Searching crystals that contain potassium for a given minimum direct gap

I ask which of 11 crystals that contain potassium has a minimum direct gap of 2.4 eV, within 0.1 eV, and calculate the minimum direct gap for one candidate at a time with PBE in CP2K. From earlier calculations, the candidates have the formation energies shown here.

| candidate | structure | formation energy (eV/atom) |
|---|---|---|
| K2NaCl3 | P-3m1 | -1.9797 |
| KSe3Br | R3m | -0.4041 |
| KBa4Sb3O | I4/mcm | -1.3341 |
| KMnI3 | P6_3/mmc | -1.0484 |
| KNa2SbI6 | P4/m | -0.9253 |
| K2MgSnF6 | C2/m | -2.7706 |
| K2LaLuTe4 | C2/m | -1.4281 |
| K2SnPbBr6 | P4/mmm | -1.2701 |
| KTi2BiO6 | Pmm2 | -2.4541 |
| K4Br3Cl | Pm-3m | -1.8737 |
| KLaHf2O6 | P4/mmm | -3.3257 |

I choose candidates with the help of earlier results for crystals that contain potassium: in these, the formation energy and the minimum direct gap mostly move in opposite directions, so a higher formation energy points to a smaller minimum direct gap. I start with K2NaCl3 and obtain 4.9 eV. Since the result lies above the target, I choose a candidate with a higher formation energy. It is KNa2SbI6 (-0.9253 eV/atom), and the result is 0.5 eV. The linear estimate through the last two points is a formation energy of -1.3806 eV/atom. The nearest candidate still open is KBa4Sb3O, with -1.3341 eV/atom. The result is 1.1 eV. The value falls short of the target. Next comes K4Br3Cl, with a lower formation energy of -1.8737 eV/atom, and it gives 4.4 eV. On a straight line through the last two results the target lies at a formation energy of about -1.5467 eV/atom, so I go to K2LaLuTe4, which comes nearest among the rest at -1.4281 eV/atom. It yields 1.5 eV. The search ends without a match. From the results so far and the rule that guided the search, the wanted crystal should have a formation energy between -1.8737 eV/atom and -1.4281 eV/atom, but none of the untried candidates falls in that range. The closest result was that of K2LaLuTe4, at 1.5 eV.